Using VASP with PBEsol, we look for the share of Cu replaced by Ag at which the volume per atom of CuI (zinc blende) comes to 30.654 Å³, to within 0.400 Å³. Sampling is restricted to 0, 25, 50, 75 and 100 %, with nothing in between.

Starting at 25 % yields 27.935 Å³. One point cannot show which way raises the value, so a second run is made at 75 %: 31.533 Å³. Results at 25 % and 75 % lie on either side of the target. At 50 %, between them, the value is 29.660 Å³. Closest to the target of 30.654 Å³ is 75 %, at 31.533 Å³, but it still lies outside the tolerance, as does the other neighbouring setting. The two settings, 50 % and 75 %, bracket the target. A straight line between their results meets it at about 63 %.